This memo tracks a search on ScZnInO4 (R3m). The pressure is varied until the volume per atom is 12.92 Å³ within 0.03 Å³. All runs use MACE-MPA-0 in MACE. The calculations cover 0, 2, 4 and 8 GPa. No other settings are available.

Run 1 at 0 GPa gives 13.10 Å³.

It is known that pressure lowers the volume per atom. The value is too high, so 2 GPa is the next setting. It gives 12.91 Å³. That meets the target of 12.92 Å³ within the tolerance. No further runs are needed.